Target density of Al2SeS (P-6m2): determination of the required biaxial strain in the (0001) plane

The biaxial strain in the (0001) plane at which the density of Al2SeS (P-6m2) reaches 3.19 g/cm³ within 0.01 g/cm³ is sought. It is determined by PET-OMAD-S+D3(BJ) calculations with UPET 0.3.1. The settings available for runs are limited to -3.6, -2.4, -1.2 and 0 %.

The first run, at 0 %, gives 3.14 g/cm³.

It is known that stretching a crystal usually lowers its density. With the current value too low, -1.2 % was therefore chosen next, and 3.19 g/cm³ was obtained. With this, 3.19 g/cm³ is matched within the tolerance after two runs, and the search is closed.